**Finding the pressure that gives K4PbO4 (P-1) a chosen volume per atom**

We look for the pressure at which K4PbO4 (P-1) has a volume per atom of 19.65 Å³, within 0.04 Å³, using PBEsol in Quantum ESPRESSO. Runs are possible only at the following settings: 0, 0.5, 1 and 1.5 GPa.

We start at 0 GPa and obtain 20.47 Å³. Because pressure lowers the volume per atom, a value that is too high calls for 0.5 GPa next. This run gives 20.21 Å³. From the last two runs, a linear estimate places the target at about 1.58 GPa. At 1.5 GPa, the nearest available setting, we obtain 19.66 Å³. That is within the tolerance, which ends the search after three runs.

The table below lists every run described above, in the order in which it was made.

| pressure (GPa) | volume per atom (Å³) |
|---|---|
| 0 | 20.47 |
| 0.5 | 20.21 |
| 1.5 | 19.66 |